The search covers 10 crystals of four elements and stops at one whose longitudinal speed of sound is 4.913 km/s, within 0.070 km/s. Calculations use PBEsol in the unnamed plane-wave code, one candidate per run.

The following table lists the volume per atom for each candidate, taken from earlier calculations.

```
candidate           volume per atom (Å³)
Ti2Co3Pt2Ir (C2/m)                  13.0
Mg4Si3SnN8 (P3m1)                   11.6
K4IBr2Cl (I4/mmm)                   31.5
KMg2GaS4 (I-42m)                    22.7
GaIn3As3P (Amm2)                    26.1
BaSr2Pt3Sb3 (R32)                   27.1
AlGaI6O18 (P3)                      14.0
Na4Mg4SbP3 (Cm)                     26.2
Lu3YNi4Sb4 (P-43m)                  19.9
TiAlCuW (F-43m)                     14.4
```

In crystals of four elements, the longitudinal speed of sound is mostly lower when the volume per atom is larger, as earlier results show. The search uses this trend to pick candidates. Calculation of Ti2Co3Pt2Ir comes first and gives 5.171 km/s. Since the value is above the target, a crystal with a larger volume per atom is chosen next. This is TiAlCuW, at 14.4 Å³, and it gives 4.881 km/s. With this value inside the tolerance, the crystal is the one sought, and the workflow finishes after two runs.